We want to find the biaxial strain in its plane at which PbBr2 (single layer) has an electron affinity of 3.981 eV, to within 0.010 eV, using HSE06@PBE in GPAW 26.7.0. Structure relaxation was done separately with PBEsol before the calculations shown here. The settings open to us are 0, +1.2, +2.4 and +4.8 %, and no runs are possible in between.

A first run at +4.8 % comes out at 4.125 eV.

Since the extreme setting we began with gave a value that was too high, the search could only proceed in one direction. Running +1.2 % next gave 3.987 eV.

This meets the tolerance, and the search is finished.